PBE calculations in VASP, one candidate at a time, are used to find which of 10 crystals that contain silicon has a transverse speed of sound of 4.269 km/s to within 0.200 km/s.

Known mean atomic mass of each candidate:

| candidate | structure | mean atomic mass (u) |
|---|---|---|
| ZrHfTiSiO8 | I-4m2 | 39.5 |
| ZrWSi | P3m1 | 101.0 |
| SiSn | wurtzite | 73.4 |
| BeCdSi2P4 | I-4 | 37.7 |
| SiC | P6_3mc | 20.0 |
| SiSn | P-3m1 | 73.4 |
| MgSiO3 | R3c | 20.1 |
| GaCuSi | half-Heusler | 53.8 |
| MnCo2Si | Heusler | 50.2 |
| Mg4HfSiO8 | C2/m | 30.8 |

In earlier results for crystals that contain silicon, mean atomic mass and transverse speed of sound mostly move in opposite directions: a higher mean atomic mass goes with a lower transverse speed of sound. The next candidate is chosen on that basis.

The search starts at ZrHfTiSiO8, which gives a transverse speed of sound of 3.636 km/s. Too low. Mg4HfSiO8, whose mean atomic mass is 30.8 u, is lower in mean atomic mass and gives 4.037 km/s. A straight line through the last two results puts the target at a mean atomic mass of about 25.8 u. Nearest remaining: MgSiO3 (20.1 u), which gives 5.968 km/s. Outcome of the search: no match. By the guiding rule and the data, the wanted mean atomic mass lies between 20.1 u and 30.8 u, and no untried candidate has a value between these two. Runs made: three runs. Closest value: 4.037 km/s, for Mg4HfSiO8.